The question is which of 16 crystals of four elements has an effective hole mass of 0.621 mₑ, within 0.050 mₑ. The effective hole mass is calculated for one candidate at a time with r2SCAN in GPAW 26.7.0. These calculations start from structures that had already been relaxed with PBE. Earlier calculations already give the band gap for every candidate, as listed here:

| candidate | band gap (eV) |
|---|---|
| AlGaInN3 (Cc) | 2.02 |
| Al3Ga2InP6 (P31m) | 1.88 |
| NbSi2BiO8 (I-4m2) | 1.23 |
| ZrHf2SnO8 (I-42m) | 4.23 |
| AlGaSbP (Cm) | 0.85 |
| CsTlIBr (P4/mmm) | 3.13 |
| Li7AgAuN3 (R3m) | 0.69 |
| Al2GaBAs4 (Pm) | 0.70 |
| Lu2GaInO6 (P-6m2) | 2.37 |
| B3SbAsP (P3m1) | 0.66 |
| In2Cu2Te3S (C2) | 0.30 |
| ZnGa4HgS8 (C2) | 2.06 |
| LaLuAl2O6 (I-42m) | 4.36 |
| Al2GaBN4 (Pm) | 4.14 |
| CsRbSn2Br6 (P4/mmm) | 0.76 |
| BaSrHf2O6 (Fm-3m) | 4.20 |

Since earlier results for crystals of four elements show that a larger band gap mostly comes with a larger effective hole mass, that relation is used to decide which candidate to try.

1. First up is ZnGa4HgS8, with a result of 0.510 mₑ.
2. The value falls short, so the next choice is CsTlIBr, whose band gap of 3.13 eV is larger. Its result is 0.613 mₑ.

This is the crystal we were looking for, so the search stops here.